We search 14 crystals that contain thallium for one with a density of 3.642 g/cm³, within 0.200 g/cm³, computing candidates one by one with PBEsol in Quantum ESPRESSO.

Below, every candidate appears with its known mean atomic mass.

| candidate | structure | mean atomic mass (u) |
|---|---|---|
| LiTlGe | P6_3mc | 95 |
| TlAgTe | Pnma | 147 |
| InTlP2 | R3m | 95 |
| LaTl2 | P6_3/mmc | 183 |
| AlTlAsP | R3m | 84 |
| CaTlBr3 | cubic perovskite | 97 |
| KAl2TlH8 | Cmmm | 25 |
| CaTlF3 | cubic perovskite | 60 |
| YTlBr4 | Cmmm | 102 |
| YTlCdN2 | Pmm2 | 87 |
| InTlCu2Se4 | I-4 | 95 |
| ScTlSeS | P2/m | 90 |
| TaTl3Se4 | I-43m | 139 |
| CsNb2TlO7 | P4/mmm | 58 |

Among crystals that contain thallium, a higher mean atomic mass has mostly gone with a higher density in earlier results, and the search uses this as a guide. Starting from CaTlBr3, the calculated density is 4.683 g/cm³. Above target, so we choose a lower mean atomic mass. AlTlAsP (84 u) gives 5.633 g/cm³. With AlTlAsP, the value moved away from the target despite the rule of thumb. Since mean atomic mass does not settle it alone, the search continues. With the result too high, we turn to KAl2TlH8, which has a lower mean atomic mass (25 u). Result: 3.768 g/cm³. That matches the target of 3.642 g/cm³, and the search among crystals stops here.